The aim is to find the biaxial strain in the (001) plane at which the strain normal to the plane of Co5NiPd (Cm) reaches 1.364 %, within 0.300 %. Calculations with EAM in LAMMPS are used to answer this. Because the runs were restricted to -2, -1, +1 and +2 %, intermediate settings are not considered here.

A first calculation is made at -2 % and gives 2.733 %.
It is known that a crystal that is stretched in a plane usually gets thinner across it. With the current value too high, the search therefore continues at -1 %, where the result is 1.390 %.
In total two runs were needed, as this result falls within the tolerance.